### Adjusting biaxial strain in the (0001) plane to reach a chosen mean nearest-neighbour distance in VAlO3 (R32)

At which biaxial strain in the (0001) plane does the mean nearest-neighbour distance of VAlO3 (R32) come to 1.9251 Å, within 0.0008 Å? Calculations with PBEsol, run in VASP, are used to settle this. Runs are possible only at the following settings: 0, +0.5, +1 and +1.5 %.

The first run, at 0 %, gives 1.9149 Å. It is known that stretching a crystal usually moves its atoms apart. With the value so far too low, the workflow continues on the side this indicates and calculates +0.5 %, which yields 1.9198 Å. A straight line through the last two runs reaches the target at about +1.04 %. The nearest available setting is +1 %, which gives 1.9249 Å. The target is met at +1 %, with 1.9249 Å, and the workflow finishes after three runs.

All of these runs are collected in the following table, in the sequence in which they were carried out.

| strain (%) | mean nearest-neighbour distance (Å) |
|---|---|
| 0 | 1.9149 |
| 0.5 | 1.9198 |
| 1 | 1.9249 |